For MgB2 (P6/mmm), the minimum optical phonon frequency is to be brought to 348.0 cm⁻¹ within 4.0 cm⁻¹ by choosing the pressure. Runs use LDA in VASP 6.6.1. The available settings are 0, 5, 10 and 20 GPa, and no others.

At 5 GPa, the first calculation gives 367.3 cm⁻¹. That is too high, and one run does not show which way to go. A second run at 20 GPa gives 420.2 cm⁻¹. A straight line through the last two runs reaches the target at about -0.5 GPa. The nearest available setting, 0 GPa, gives 347.7 cm⁻¹. That is within the tolerance, so the search ends here.